**Tuning the mean nearest-neighbour distance of Mg2SiO4 (spinel) by pressure**

The aim is to find the pressure at which the mean nearest-neighbour distance of Mg2SiO4 (spinel) reaches 1.771 Å, within 0.001 Å. This is determined from revTPSS calculations in VASP 6.6.1. Results can be obtained for 0, 2.5, 5 and 7.5 GPa, and for no setting in between or beyond.

The initial run is at 0 GPa. It gives 1.789 Å. So far the result is too high. It is known that pressure usually brings the atoms closer together. This points to 2.5 GPa as the next setting, and it gives 1.783 Å.

A linear estimate based on the last two runs gives roughly 7.5 GPa. The next run uses 7.5 GPa, nearest to that, and yields 1.771 Å. This meets the target within the tolerance. The search ends after three runs.